**Search among crystals of three elements for a target transverse speed of sound**

This entry searches 9 crystals of three elements for a transverse speed of sound of 4.079 km/s within 0.080 km/s. Each candidate is calculated in turn with PBEsol in VASP 6.6.1. The candidates and their mean atomic masses, known in advance:

| candidate | structure | mean atomic mass (u) |
|---|---|---|
| BeHgS2 | P6_3mc | 68 |
| SnSiO4 | Pmmm | 35 |
| HfMoN2 | P-3m1 | 76 |
| Mg3Ag2Te4 | P-43m | 89 |
| Al2PN | Pmn2_1 | 25 |
| YGaO3 | cubic perovskite | 41 |
| TiNbGe2 | Cmmm | 72 |
| YIn3N4 | Pm-3m | 61 |
| Ca4Te3Se | Pm-3m | 78 |

The candidates are crystals of three elements. Earlier results for crystals of three elements indicate that a higher mean atomic mass mostly comes with a lower transverse speed of sound, and this guides which candidate is tried.

BeHgS2 comes first and gives 2.215 km/s. This is too low, so a crystal with a lower mean atomic mass is next: Al2PN, with 25 u. It gives 4.249 km/s. A linear estimate through the last two points gives a mean atomic mass of about 29 u, so SnSiO4, at 35 u, is next. It yields 4.441 km/s. The result for SnSiO4 moved away from the target, against the rule of thumb, so the mean atomic mass is not all that counts. The search continues. The next candidate, YGaO3, has a higher mean atomic mass of 41 u and gives 4.132 km/s. This crystal is the one sought, and the search ends after four runs.